**Which value of the pressure gives Al (fcc) the required Fermi velocity**

In this exercise we ask at which pressure the Fermi velocity of Al (fcc) reaches 14.905 ×10⁵ m/s, within 0.020 ×10⁵ m/s. We answer it with LDA calculations in Quantum ESPRESSO. The available settings are limited to 0, 3, 6 and 9 GPa.

As a starting point we take 0 GPa, which gives 15.063 ×10⁵ m/s.

We began at one end of the range and got a value above the target. The search can only continue in one direction now. Trying 3 GPa gives 14.907 ×10⁵ m/s.

That is within the tolerance of the target, so no further runs are needed.